This section searches for the strain along [1-100] under uniaxial stress that brings the electronic permittivity of SnS2 (CdI2 type) to 8.114, to within 0.006, using PBE+D3(BJ) calculations in the unnamed plane-wave code. Calculations can be run only at the settings -3.6, -2.4, -1.2 and 0 %, so the answer has to be taken from among these values.

The search starts at -1.2 %, with a result of 8.056.
The value is below the target, and a single run does not show which way to go. A second run at -3.6 % gives 7.997.
The change went the wrong way. A run at 0 %, on the other side, follows and gives 8.116.
This meets the target of 8.114 within the tolerance, and no further runs are needed.
By interpolation between the runs, the setting for exactly 8.114 is about -0.04 %.

For reference, all of these runs are collected in the following table in the order they were carried out.

| strain (%) | electronic relative permittivity |
|---|---|
| -1.2 | 8.056 |
| -3.6 | 7.997 |
| 0 | 8.116 |